# Selecting a crystal with a set maximum zone-centre phonon frequency without LO shift from crystals of space group Imm2

Which of 13 crystals of space group Imm2 has a maximum zone-centre phonon frequency without LO shift of 726 cm⁻¹, within 20 cm⁻¹? Candidates are calculated one at a time with PBE in VASP. From earlier calculations, the candidates have the following values of bulk modulus:

```
candidate   bulk modulus (GPa)
AlGa4P5                     78
LaYAl2O6                   183
Al2GaAs3                    65
TaVP2                      185
Al3Sb2As                    54
Al2GaAsN2                  124
MgCd2Te2S                   40
AlGa2P3                     78
Al3SbAs2                    60
Al2Ga3AsP4                  76
Zn3Te2Se                    47
Zn5TeSe3S                   56
B3PN2                      260
```

The choice is guided by earlier results for crystals of space group Imm2: a higher bulk modulus there mostly comes with a higher maximum zone-centre phonon frequency without LO shift.

1. AlGa4P5 comes first and gives 428 cm⁻¹.
2. This is too low, so the next candidate has a higher bulk modulus: LaYAl2O6, with 183 GPa. It gives 724 cm⁻¹.

This is the crystal being looked for. The search ends after two runs.